Candidates are 10 crystals of space group P-6m2. Want density at 11.591 g/cm³, within 0.200 g/cm³. PET-OMat-S in UPET, one at a time.

Mean atomic mass for all candidates, known beforehand:

<table>
<tr><th>candidate</th><th>mean atomic mass (u)</th></tr>
<tr><td>La2MoN2O2</td><td>61.97</td></tr>
<tr><td>TaV5N6</td><td>43.31</td></tr>
<tr><td>Ru2WN3</td><td>71.33</td></tr>
<tr><td>InPd4Bi</td><td>124.91</td></tr>
<tr><td>ScAuSi</td><td>90.00</td></tr>
<tr><td>MgMn6Ge3Sn3</td><td>71.38</td></tr>
<tr><td>NbPt6Mo</td><td>169.92</td></tr>
<tr><td>Ti2NCl</td><td>36.30</td></tr>
<tr><td>Eu3BiP</td><td>139.17</td></tr>
<tr><td>Zr2Ta2VN5</td><td>66.53</td></tr>
</table>

Earlier results on crystals of space group P-6m2: mean atomic mass and density mostly rise together. A higher mean atomic mass usually means a higher density. This guides which candidate to try.

Began with Ti2NCl, which gives 4.766 g/cm³. This is below the target, so a crystal with a higher mean atomic mass is next: InPd4Bi, with 124.91 u. It gives 11.481 g/cm³. That matches the target of 11.591 g/cm³. This is the crystal we looked for.